The exercise asked which of 14 crystals that contain aluminium had a minimum direct gap of 2.729 eV, within 0.100 eV. The minimum direct gap was calculated with PBEsol in VASP 6.6.1, one candidate at a time. Earlier calculations had given the volume per atom for every candidate. These values are collected in the following table.

```
candidate   structure  volume per atom (Å³)
Al2In3BN6        P31m                  12.0
LaSc2AlO6      Pmn2_1                  11.8
CaAlBiO        P6_3mc                  22.2
Al2Se3         I4_1md                  27.2
Sc3AlN4          Imm2                  12.4
Al5Sb2P3        I-4m2                  23.7
LaAlO3         I4/mcm                  10.8
Al4Bi2O9         Pbam                  11.9
LaAl2BiO6        Imm2                  10.8
AlIn2N3        P6_3mc                  13.8
Al3B2As3P2        R3m                  18.1
BaAlGaH2O3      P-62c                  12.7
Al3GaP4         P-43m                  20.4
Al4GaP4N         Imm2                  18.2
```

The choice was guided by earlier results for crystals that contain aluminium: among them, a larger volume per atom mostly came with a smaller minimum direct gap.

We began with LaSc2AlO6 and obtained 3.650 eV. The last value exceeded the target, so AlIn2N3, with its larger volume per atom of 13.8 Å³, was calculated next, giving 0.442 eV. The linear estimate from the last two runs was a volume per atom of about 12.4 Å³. Among the crystals left, Sc3AlN4, at 12.4 Å³, was nearest, and its calculation gave 1.781 eV. Treating the last two results as lying on a straight line suggested a volume per atom of about 11.4 Å³, so Al4Bi2O9, with 11.9 Å³, was calculated next, yielding 2.680 eV. This crystal fell within the tolerance, so the search was complete after four runs.